Which of 12 crystals of four elements comes to a band gap of 3.7 eV, within 0.1 eV, was determined through successive WC calculations in GPAW, one candidate per run. All calculations start from geometries that had been relaxed with r2SCAN. The following table lists the candidates with their previously known mean atomic masses.

```
candidate    structure  mean atomic mass (u)
InB2SbP2          P3m1                 53.36
ZrSnPb2Se6          Cm                109.82
Al3In3WO12          R3                 42.17
YScAl2O6          Imm2                 28.38
Zn4Si3GeN8          P1                 33.15
TaNbVC3           P3m1                 60.14
Ga2In2Sb3As         Pm                101.16
Hg6TeSe3S2        P3m1                136.01
ScZn4AlO7     P6_3/mmc                 34.27
K2SnPbF6        P4/mmm                 51.81
TaZn2SbAs4        Pmm2                 91.64
BaTi2PbO6         Amm2                 53.63
```

Among crystals of four elements, a higher mean atomic mass has in earlier results mostly gone with a smaller band gap, which served as a guide in choosing the next candidate.

Starting with TaZn2SbAs4, the calculation gives a band gap of 0.0 eV.

Since the value falls short of the target, the next candidate is YScAl2O6, whose mean atomic mass is lower at 28.38 u. Its result is 3.7 eV.

This crystal is therefore the one that was sought, and the search ended there.